## Adjustment of the maximum zone-centre phonon frequency without LO shift of InAs (wurtzite) through the biaxial strain in the (0001) plane

The question addressed here is which biaxial strain in the (0001) plane yields a maximum zone-centre phonon frequency without LO shift of 200.96 cm⁻¹ for InAs (wurtzite), within 0.90 cm⁻¹. It is answered by PBEsol calculations in Quantum ESPRESSO 7.5. The set of settings for which runs are possible is limited to -2, -1, 0, +1 and +2 %.

The first calculation, at 0 %, gives 211.05 cm⁻¹. This value is too high. Since a single run does not show in which direction the setting must be changed, a second calculation is performed at +1 %, which gives 204.55 cm⁻¹. The last two runs define a straight line that meets the target near +1.6 %. The closest setting that can be used is +2 %, which gives 201.20 cm⁻¹. Since the deviation from 200.96 cm⁻¹ is within the tolerance, this setting was accepted and the search was terminated after three runs.